The aim here is to find at which strain along [111] under uniaxial stress the uniaxial stress of CdTe (zinc blende) comes to 0.270 GPa, within 0.050 GPa. I answer this with r2SCAN+D3(BJ) calculations in GPAW 26.7.0. Calculations can be carried out only at the following settings: -1, -0.5, +0.5 and +1 %.

I began at +1 % and obtained 0.533 GPa. Given that more stretching needs more tensile stress, and that the value so far was too high, the appropriate next setting was −0.5 %. At this setting I found −0.262 GPa.

From a linear estimate through the last two points, the target should lie at roughly +0.50 %. I chose +0.5 % as the nearest available setting, which gave 0.266 GPa. The result agrees with the target within the tolerance, and the search was complete after three runs.